For CsRbMg2Cl6 (P-6m2), which biaxial strain in the (0001) plane gives a minimum direct gap of 5.091 eV, within 0.007 eV? I find out by running PBE calculations in ABINIT. For this exercise, runs are possible at -3, -2, -1 and 0 % only.

I start at 0 % and get 4.946 eV. Because the first setting was already the last one available in its direction, a value that is too low leaves me with one side to search. I pick −2 % and obtain 5.040 eV. According to a linear estimate from the last two runs, about −3.1 % should hit the target. The nearest available choice is −3 %. It yields 5.086 eV. The result lies within the tolerance, so I am done after three runs.

All runs from this section appear in the table below, in the same order as I made them.

```json
[
  {"strain (%)": 0, "minimum direct gap (eV)": 4.946},
  {"strain (%)": -2, "minimum direct gap (eV)": 5.040},
  {"strain (%)": -3, "minimum direct gap (eV)": 5.086}
]
```